The aim is to find, among 11 crystals with the zinc-blende structure, a crystal with a volume per atom of 7.22 Å³ within 0.60 Å³. Candidates are calculated one after another with AM05 in VASP. The known values of the mean atomic mass for all candidates are as follows.

```
candidate  mean atomic mass (u)
BeSe                         44
PtSi                        112
ZnTe                         96
HgS                         116
BeO                          13
BeS                          21
BeTe                         68
GaAs                         72
HgSe                        140
GaP                          50
TiC                          30
```

Earlier results for crystals with the zinc-blende structure show that those with a higher mean atomic mass mostly have a larger volume per atom. This guides the choice of candidates. Calculating BeSe first gives a volume per atom of 17.01 Å³. Since the value is too high, we turn to BeO, with a lower mean atomic mass of 13 u. The result is 6.90 Å³. That matches the target of 7.22 Å³, so this is the crystal that was sought.